The aim is to find the share of B replaced by C at which the lattice parameter a of OsB2 (Pmmn) reaches 2.897 Å, within 0.004 Å. Calculations with PET-MAD-S 1.6 in UPET are used to answer this. Calculations are available only at the settings 0, 6.25, 12.5 and 25 %.

The search begins at 25 %, where the result is 2.825 Å. The result of the first run, made at an end of the range, is too low. Only settings on one side are left, and 12.5 % comes next, giving 2.875 Å. A straight line through the last two runs reaches the target at about 7.0 %. The nearest available setting is 6.25 %, which gives 2.887 Å. A linear estimate from the last two results places the target near 1.0 %. The closest setting that can be used is 0 %, and it yields 2.899 Å. The target is met at 0 %, where the calculation gives 2.899 Å. This took four runs.